**Mean nearest-neighbour distance of NaLiTaNbO6 (R3) as a function of biaxial strain in the (0001) plane**

The aim is to find the biaxial strain in the (0001) plane at which NaLiTaNbO6 (R3) has a mean nearest-neighbour distance of 1.989 Å, within 0.001 Å. The mean nearest-neighbour distance is calculated with vdW-DF-cx in SIESTA. Calculations are available only at -0.75, 0, +0.75 and +1.5 %.

A first calculation at 0 % gives 1.981 Å. Given that stretching a crystal usually moves its atoms apart and that the present value is too low, the next run uses +1.5 %. Its result is 1.995 Å.

A straight line through the last two runs reaches the target at about +0.86 %. The nearest available setting is +0.75 %, which gives 1.988 Å. With this result inside the tolerance, the search is complete after three runs.

Each run described above appears in the table below, in the order in which it was made.

```
strain (%),mean nearest-neighbour distance (Å)
0,1.981
1.5,1.995
0.75,1.988
```